# Locating a desired mean nearest-neighbour distance among crystals of space group Imm2

Among 12 crystals of space group Imm2, we searched for one with a mean nearest-neighbour distance of 2.85 Å, within 0.03 Å, calculating the mean nearest-neighbour distance with PET-MAD-S 1.6 in UPET for one candidate at a time.

Each candidate is listed below together with its known mean atomic mass.

| candidate | mean atomic mass (u) |
|---|---|
| AlGa4P5 | 46.07 |
| Zn4CdTe4S | 91.64 |
| HfNb2Mo2C5 | 61.63 |
| Li3GeC2 | 19.58 |
| VMoN2 | 43.73 |
| Au3Sn | 177.41 |
| Ga5As3P2 | 63.53 |
| ZnAg3 | 97.25 |
| Ga2SeS2 | 56.51 |
| AlGa4As5 | 68.05 |
| Ga3In2Sb3P2 | 86.60 |
| Sc2GeTe3Se | 89.19 |

Candidates were chosen according to earlier findings for crystals of space group Imm2, in which a higher mean atomic mass mostly accompanied a larger mean nearest-neighbour distance.

1. The calculation for Ga3In2Sb3P2, the first candidate, yielded 2.50 Å.
2. The value lay below the target, and the search moved to a higher mean atomic mass. The candidate Au3Sn, with a mean atomic mass of 177.41 u, gave 2.85 Å.

This crystal was therefore identified as the one sought, and the search ended after two runs.